The target is a minimum direct gap of 4.29 eV, with a tolerance of 0.10 eV. We compute candidates from 9 crystals of three elements one after the other, using HSE12s in VASP 6.6.1.

Before the search starts, we list the volume per atom of each candidate from earlier calculations.

```
candidate	structure	volume per atom (Å³)
SnPbO3	R3m	13.6
ScCuS2	I-42d	21.4
CuBiS2	I-42d	24.8
CuInS2	I-42d	21.6
HfPbO3	R3m	14.1
ZrPdSn	half-Heusler	21.1
PbZrO3	R3m	14.5
GaInAs2	P3m1	25.5
PbTiO3	R3m	12.2
```

Among crystals of three elements, a larger volume per atom has mostly gone together with a smaller minimum direct gap in earlier results, and the search makes use of this.

For CuBiS2, the first candidate, we obtain a minimum direct gap of 1.60 eV.

The result lies below the target. We move to a smaller volume per atom and choose PbZrO3 (14.5 Å³), which yields 4.33 eV.

This crystal matches the target of 4.29 eV, and the search stops after two runs.